To find the strain along [001] under uniaxial stress at which CaB6 (Pm-3m) attains a mean nearest-neighbour distance of 1.8619 Å, within 0.0010 Å, we performed a series of r2SCAN calculations with VASP. Since runs are possible only at -2.25, -1.5, -0.75 and 0 %, the answer is restricted to these values.

Starting at 0 %, we obtain 1.8681 Å. It is known that stretching a crystal usually moves its atoms apart. As the current result was too high, this pointed to −0.75 % as the next setting, and the run there gave 1.8614 Å. This is close enough to the target of 1.8619 Å to fall within the tolerance, which ended the search. An interpolation between the calculated points places the exact value of 1.8619 Å at approximately −0.694 %.